The question was which of 10 films with (10-10) faces has a maximum atomic spin moment of 2.9 μB, within 0.1 μB. The maximum atomic spin moment was calculated with PBE in VASP, for one candidate at a time. From earlier calculations, the following values of density of states near the Fermi level are available for the candidates:

```
candidate        crystal structure                     film  DOS within 0.2 eV of the Fermi level (states/eV per atom)
FeTe(10-10)              NiAs type                    7.1 Å                                                      1.295
CrSb(10-10)                      –  10 Å, Sb at the surface                                                      0.458
Mn3Bi2As(10-10)                  –  11 Å, As at the surface                                                      0.476
FeNi(10-10)                   R-3m                    5.8 Å                                                      1.171
FePt(10-10)                   R-3m                    6.3 Å                                                      0.988
Co(10-10)                        –  11 Å, Co at the surface                                                      0.952
Ni2Pd(10-10)             CdI2 type                    4.6 Å                                                      1.787
FeRu4(10-10)                     –  12 Å, Fe at the surface                                                      1.181
Fe2Ni(10-10)                 P-3m1                   10.5 Å                                                      1.079
Co4Rh(10-10)                     –  11 Å, Rh at the surface                                                      1.030
```

For films with (10-10) faces, a higher density of states near the Fermi level has been found in earlier results to go mostly with a smaller maximum atomic spin moment. The choice was guided by this. For FePt(10-10), the first candidate, the maximum atomic spin moment came out as 3.1 μB. To bring the result down, Fe2Ni(10-10) was taken next, as its density of states near the Fermi level of 1.079 states/eV per atom is higher. It gave 2.9 μB. This lies within the tolerance, and the search was stopped after two runs, with this crystal as the result.